Given 12 crystals that contain yttrium, we look for one whose formation energy equals -1.489 eV/atom within 0.100 eV/atom, calculating candidates one by one with PBE in VASP. Earlier calculations give the following values of mean nearest-neighbour distance for the candidates.

```
candidate	mean nearest-neighbour distance (Å)
SrY2SnO6 (R32)	2.11
Y5GaN6 (Cm)	2.20
YMn6Si2Ge2Sn2 (P6/mmm)	2.60
Y3AlN4 (R-3m)	2.34
BaCaYNbO6 (F-43m)	2.21
GdYP2 (R-3m)	2.85
YNb2V4Sn6 (C222)	2.85
Y2Sc3In3N8 (Pmm2)	2.31
YSc6AlN8 (Pmm2)	2.22
NaYTeSe (R3m)	3.00
YTaO4 (Cmmm)	2.04
YAgPb (P-62m)	3.01
```

In earlier results for crystals that contain yttrium, crystals with a larger mean nearest-neighbour distance mostly have a higher formation energy. This rule, which applies to crystals that contain yttrium, directs the search.

1. We begin with YNb2V4Sn6 and obtain -0.243 eV/atom.
2. The value exceeds the target, so the choice moves to a smaller mean nearest-neighbour distance. Y3AlN4 (2.34 Å) gives -1.447 eV/atom.

The condition is satisfied, and the search is complete after two runs.